### Candidates for a given electron affinity among sheets that contain boron

Among 10 sheets that contain boron, a crystal with an electron affinity of 4.125 eV, within 0.100 eV, is sought. Candidates are calculated one after the other with HSE06 in VASP. Relaxation of the crystal structures was carried out earlier with PBEsol. Earlier calculations provide the band gap of every candidate, as shown below.

```
candidate	band gap (eV)
AlBN2	4.518
AlB3N4	5.101
Al3BN4	4.089
AlB2N3	4.836
BSb	0.575
AlBAs2	2.205
BAs	1.175
AlBSb2	1.328
AlBP2	2.349
BP	1.348
```

For sheets that contain boron, it is known from earlier results that a larger band gap mostly goes with a smaller electron affinity. Candidates are chosen with this in mind.

1. A first calculation was made for BAs, giving 4.007 eV.
2. To bring the result up, a candidate with a smaller band gap is needed. The next calculation is for BSb, with a band gap of 0.575 eV, and gives 4.140 eV.

The result matches the target, 4.125 eV, and this crystal is accepted. The search is completed after two runs.